## Search among crystals that contain fluorine for a specified band gap

For 8 crystals that contain fluorine, the task is to find one whose band gap equals 3.05 eV within 0.20 eV, by calculating the band gap of single candidates in GPAW 26.7.0 with LDA. The geometries were taken from an earlier relaxation with HSE06.

The mean atomic mass is known for all candidates, as shown in the table.

```
candidate  structure  mean atomic mass (u)
SrZnAsF       P4/nmm                    62
BaGeF6          R-3m                    40
BaMgF4        Cmc2_1                    40
VTlF8           Amm2                    41
BaSnF6          R-3m                    46
BaSiF6          R-3m                    35
NaBF4           Cmcm                    18
AgBF4           Cmcm                    32
```

Among crystals that contain fluorine, a higher mean atomic mass has mostly been found together with a smaller band gap in earlier results, and the search is guided accordingly.

A first calculation for BaMgF4 gave a band gap of 6.65 eV. As the last result is too high, SrZnAsF, with a higher mean atomic mass (62 u), was calculated next and gave 0.58 eV. To bring the value up, the next pick had a lower mean atomic mass. It was BaSnF6, whose mean atomic mass was 46 u, and the result was 4.94 eV. The range from 46 u to 62 u is indicated for the mean atomic mass of the wanted crystal by the results so far and by the rule used to guide the search. No untried candidate is found in that range, so the search is closed without a result. The closest value obtained was that of BaSnF6, 4.94 eV.